Objective: an effective electron mass of 1.029 mₑ ± 0.004 mₑ for Ca2ScVO6 (I4/m), reached by adjusting the biaxial strain in the (001) plane. Method: PBE, run in SIESTA. Only -2, -1, 0 and +1 % are available as settings for the runs.

The first run, at 0 %, gives 0.968 mₑ.

The value falls short of the target. To establish which way to go, a run at -2 % follows. It gives 1.031 mₑ. This agrees with the target within tolerance, which ends the search.